### A search among crystals of space group P2_1 for a chosen band gap

The question was which of 14 crystals of space group P2_1 had a band gap of 4.683 eV, within 0.200 eV. The band gap was calculated with PBE in VASP 6.6.1, one candidate at a time.

Values of the volume per atom, known for each candidate from earlier work, are given in the table below.

```
candidate  volume per atom (Å³)
HfSiO4                    21.31
Ni2SiGe                   12.45
TiSiN2O                   14.39
HfSiN2O                   15.85
CsSbH2O4                  18.57
HfTiO4                    10.80
ZrSiN2O                   16.08
CsAsH2O4                  17.05
GaRu2P                    13.97
InNiCuSb                  18.04
ZnTl2I4                   43.28
ZrHfTi2N2                 14.15
Ni2AsPS2                  14.89
Mn2SiGe                   12.25
```

For crystals of space group P2_1, earlier work had found that the band gap tended to be larger when the volume per atom was larger. This served as a guide in choosing candidates.

The first crystal calculated was CsAsH2O4. Its band gap came out at 3.803 eV. Too low a value led to HfSiO4, whose volume per atom of 21.31 Å³ was larger. The calculation gave 4.689 eV. This crystal matched the target, and the search was complete after two runs.